Looking for a target mean nearest-neighbour distance among crystals of space group Cmmm

Goal: among 13 crystals of space group Cmmm, find one whose mean nearest-neighbour distance is 2.2462 Å, allowing 0.0300 Å either way. We run SevenNet-0 in SevenNet 0.13.0 for one candidate at a time. Here are the candidates with their known mean atomic mass:

| candidate | mean atomic mass (u) |
|---|---|
| Sr3Zr2HfO9 | 51.19 |
| Al4Ni3Pt | 59.89 |
| HfTi2Pb3O9 | 69.32 |
| Zr3HfO8 | 48.35 |
| Nb2O5 | 37.97 |
| Fe2Ni2PdPt3 | 115.09 |
| Ba2SrSn3O9 | 57.49 |
| Fe2Co3Pt | 80.59 |
| TaRuO4 | 57.67 |
| Cs4HBr2F | 88.93 |
| YSc2InN4 | 43.71 |
| ZrRu2Pb3O9 | 70.60 |
| TaAlS4 | 56.03 |

Earlier results for crystals of space group Cmmm show that those with a higher mean atomic mass mostly have a larger mean nearest-neighbour distance. We use that to pick the next candidate.

First up is Cs4HBr2F, with a mean nearest-neighbour distance of 3.1763 Å. To bring the value down, we choose a crystal with a lower mean atomic mass, namely Nb2O5 (37.97 u). The result is 1.9623 Å. A straight line through the last two results puts the target at a mean atomic mass of about 49.89 u. Of the candidates left, Sr3Zr2HfO9 comes nearest (51.19 u), and it gives 2.2365 Å. Sr3Zr2HfO9 meets the target with 2.2365 Å, close enough to 2.2462 Å. That took three runs.